## Selecting from films that contain oxygen by electron affinity

Question: which of 14 films that contain oxygen has an electron affinity of 1.4 eV, within 0.2 eV? The electron affinity is calculated for one candidate at a time with r2SCAN+rVV10 in VASP 6.6.1. Structures: relaxed with PBE before these calculations. Known band gap per candidate, taken from previous calculations:

```
candidate       crystal structure                   film  band gap (eV)
SiO2(110)                  C222_1                 13.2 Å          2.072
SnO2(001)                  rutile                  6.5 Å          1.151
TiO2(100)                       –  9 Å, O at the surface          2.792
Ge2N2O(110)                  Imm2                 11.8 Å          2.062
ZrO2(100)                P4_2/nmc                  5.4 Å          3.111
Al2O3(0001)                  R-3c                 13.1 Å          5.482
Cu2O(111)                   Pn-3m                 12.5 Å          0.601
Sn3S2O4(100)                    –  7 Å, S at the surface          0.609
TiSiO4(100)                  Cmmm                 12.6 Å          1.764
Sr2MgB2O6(100)               C2/m                 12.0 Å          3.899
Sr2ZrHfO6(001)             P2_1/c                 11.7 Å          4.139
ZrTiO4(001)                  P2_1                 15.4 Å          2.983
AlNO4(100)                    I-4                  9.2 Å          3.130
AlHO2(110)                   Pnma                  6.9 Å          3.725
```

Guide for the search: in films that contain oxygen, earlier results pair a larger band gap mostly with a smaller electron affinity.

First candidate: AlNO4(100), with an electron affinity of 4.6 eV.

A larger band gap should lower the result. Candidate Sr2ZrHfO6(001) (4.139 eV) gives 1.9 eV.

The result is too high. The next candidate is Al2O3(0001), with a larger band gap of 5.482 eV. It gives 1.4 eV.

This crystal is the one sought. Search complete.